## Screening crystals of four elements by volume per atom

To find which of 14 crystals of four elements reaches a volume per atom of 26.17 Å³ within 0.40 Å³, calculations with CHGNet 0.3.0 in the chgnet package are made candidate by candidate. Already known for each candidate is the mean atomic mass, given in the following table.

| candidate | structure | mean atomic mass (u) |
|---|---|---|
| Zr2NbAlO8 | I-4 | 35.86 |
| CaFeBrO2 | C2/m | 41.56 |
| LaTaN2F2 | Cmc2_1 | 64.31 |
| GaIn2Sb2N | I-4m2 | 92.81 |
| BaFeCoAs2 | I-4m2 | 80.39 |
| HfMoPb3O7 | I4mm | 84.00 |
| HfSnPb2O6 | Pmm2 | 80.76 |
| YCoCuP2 | I-4m2 | 54.67 |
| NaLaZr2O6 | Pmma | 44.03 |
| ZrTi2MoN4 | R3m | 42.37 |
| LaZnPO | P4/nmm | 62.82 |
| La2TiRuO6 | P4/mmm | 52.28 |
| Sr2MgTeO6 | Fm-3m | 42.31 |
| Mg2CdCo3O6 | P3m1 | 36.15 |

Earlier results for crystals of four elements show that those with a higher mean atomic mass mostly have a larger volume per atom, which guides the choice among these candidates.

1. First comes Zr2NbAlO8, with a volume per atom of 11.08 Å³.
2. With the result below the target, HfMoPb3O7 is chosen for its higher mean atomic mass of 84.00 u. It gives 15.13 Å³.
3. That is too low, so a crystal with a higher mean atomic mass comes next: GaIn2Sb2N, whose mean atomic mass is 92.81 u. It gives 26.12 Å³.

Since this is within the tolerance of the target value, this crystal is the one that was looked for, found after three runs.